The question addressed here is at which strain along [0001] under uniaxial stress the minimum direct gap of Na2TaNbO6 (R3) reaches 2.800 eV, within 0.004 eV. It is answered by PBE calculations in GPAW 26.7.0. Runs can be performed at -0.75, 0, +0.75 and +1.5 % and at no other settings.

The initial run is made at -0.75 % and yields 2.748 eV. The search began at an extreme of the available settings. The value obtained there was too low, which leaves only settings on one side. Of these, 0 % is taken next and gives 2.772 eV. From a linear estimate based on the last two runs, the target lies at about +0.88 %. The next run is therefore made at +0.75 %, the nearest available setting, and gives 2.802 eV. With this result inside the tolerance, the search ends.

The table below lists every run from the preceding description, ordered by time of execution.

| strain (%) | minimum direct gap (eV) |
|---|---|
| -0.75 | 2.748 |
| 0 | 2.772 |
| 0.75 | 2.802 |